**Mean nearest-neighbour distance of GaGe2BiS5 (P3m1) tuned by pressure**

The question was at which pressure the mean nearest-neighbour distance of GaGe2BiS5 (P3m1) came to 2.5958 Å, within 0.0030 Å. This was answered by rev-vdW-DF2 calculations in VASP. The runs were limited to 0, 1.5, 3 and 6 GPa. No other settings were possible.

A first calculation at 0 GPa gave 2.6256 Å. The value so far was too high. Since pressure usually brings the atoms closer together, the next run used 1.5 GPa, on the side this pointed to, and gave 2.6103 Å. A straight line through the last two runs reached the target at about 2.9 GPa. The nearest available setting was 3 GPa, which gave 2.5964 Å. The result lay within the tolerance, so the search stopped there.

All runs described above are listed below in the order they were made.

```
pressure (GPa)  mean nearest-neighbour distance (Å)
0                                            2.6256
1.5                                          2.6103
3                                            2.5964
```